The task: find, among 10 films with (001) faces that contain boron, one with a work function of 3.7 eV, to within 0.1 eV. Each candidate is calculated separately with PBEsol in VASP.

Each candidate's mean nearest-neighbour distance has been calculated before. The values are listed below.

```
candidate      crystal structure                     film  mean nearest-neighbour distance (Å)
MnFe3B4(001)                   –   8 Å, Mn at the surface                                1.916
ZrB12(001)                 Fm-3m                    7.4 Å                                1.741
CoB(001)                    Pnma                    5.8 Å                                1.884
TiB(001)                    Pnma                    9.1 Å                                2.014
Fe2MoB4(001)                Immm                   18.8 Å                                1.934
MnCoMoB4(001)                  –  12 Å, Mn at the surface                                1.937
Ni3B2P(001)                    –    9 Å, P at the surface                                2.000
CoNiMoB4(001)                  –  12 Å, Ni at the surface                                1.920
Fe4B3(001)                  C2/c                    3.7 Å                                1.905
FeB4(001)                   Pnnm                    4.5 Å                                1.720
```

Earlier results for films with (001) faces that contain boron show that a larger mean nearest-neighbour distance mostly goes with a smaller work function. This guides the choice. We calculate Fe2MoB4(001) first. It gives 4.7 eV. Too high. We move to a larger mean nearest-neighbour distance and pick TiB(001), whose mean nearest-neighbour distance is 2.014 Å. This gives 3.7 eV. So this is the crystal we were looking for.